# On the pressure required for a given minimum direct gap in MgAl2SnO6 (R32)

This page records a search for the pressure that brings the minimum direct gap of MgAl2SnO6 (R32) to 2.37 eV (tolerance 0.01 eV), using SCAN as implemented in VASP 6.6.1. Runs can be carried out at 0, 4, 8 and 12 GPa and at no other settings.

The first run, at 0 GPa, gives 2.21 eV. With the first run at the outermost setting and its value too low, only settings on the opposite side are left to consider. The next run, at 4 GPa, gives 2.26 eV.

According to a straight line through the last two values, the target should be met at roughly 12.8 GPa. The run at 12 GPa, the nearest setting available, gives 2.37 eV. The tolerance is satisfied with this run, which concludes the search after three runs.